This entry records a search for the biaxial strain in its plane at which Sb2Te3 (single layer) attains an ionisation energy of 5.127 eV to within 0.020 eV, using PBE in GPAW. Calculations for this entry are available only at -2, -1, 0, +1 and +2 %.

At -2 %, the starting point, the calculation yields 4.804 eV. The opening run sat at the end of the available range and fell short of the target. Only one direction is left to try, so 0 % follows, with a result of 5.013 eV. A linear estimate from the last two results puts the target near +1.1 %, so the next run is at +1 %, the closest setting available, and gives 5.074 eV. By a linear estimate from the last two runs, the target should lie near +1.9 %. Using the closest available setting, +2 %, gives 5.136 eV. With this the result falls inside the tolerance, so no further runs are needed.